At which pressure does the volume per atom of TaN (P-62m) come to 10.83 Å³, within 0.01 Å³? Calculations with LDA in Quantum ESPRESSO 7.5 answer this. Only the settings 0, 3, 6 and 9 GPa are available for this search.

The search begins at 0 GPa, which yields 11.01 Å³.

So far the result is too high, and pressure lowers the volume per atom. The next run therefore uses 3 GPa and yields 10.92 Å³.

The last two runs, joined by a straight line, point to about 6.0 GPa. The search takes 6 GPa, the nearest available, and obtains 10.83 Å³.

This result is close enough to 10.83 Å³, and the search ends after three runs.